To determine the share of Sn replaced by Ga at which GeSn3 (P2/m) attains a lattice parameter c of 7.6719 Å, within 0.0060 Å, a series of LDA calculations was carried out in the unnamed plane-wave code. Only the settings 0, 4.17, 8.33 and 16.67 % can be examined, as the runs are restricted to these values.

The search begins at 0 %, where the value is 7.7070 Å.

With the first run placed at one end of the range of settings and its result too high, the remaining candidates all lay on one side, and the following run, at 4.17 %, gave 7.6710 Å. This lies within the tolerance, and the search ended there.